**Search over biaxial strain in the (0001) plane for a target minimum direct gap of KSbN2O8 (R-3)**

At which biaxial strain in the (0001) plane does the minimum direct gap of KSbN2O8 (R-3) reach 2.218 eV, within 0.020 eV? PBEsol+D3(BJ) calculations in Quantum ESPRESSO are used to find out. The crystal structures had been relaxed with PBE before these calculations. Runs are restricted to -3, -1.5, 0, +1.5 and +3 %, with no intermediate settings possible.

At 0 %, the first calculation yields 2.309 eV. The value is too high, but a single point gives no direction. At −3 % the result is 2.481 eV. The last two runs, joined by a straight line, point to about +1.6 %. At +1.5 %, the nearest setting available, the result is 2.209 eV. That matches the target of 2.218 eV within the tolerance, and the search stops here.